LaScHf2O7 (C2): adjusting strain along [010] under uniaxial stress to reach a given effective hole mass

At what strain along [010] under uniaxial stress does the effective hole mass of LaScHf2O7 (C2) reach 1.65 mₑ, within 0.01 mₑ? We answer this with PBEsol calculations in VASP. We can carry out calculations at -0.8, 0, +0.8 and +1.6 %, and at no other settings.

The run at 0 % comes out at 1.60 mₑ. This falls short of the target. To find the direction, a second run at −0.8 % was needed, and it gives 1.65 mₑ. Close enough to 1.65 mₑ, so the search is complete.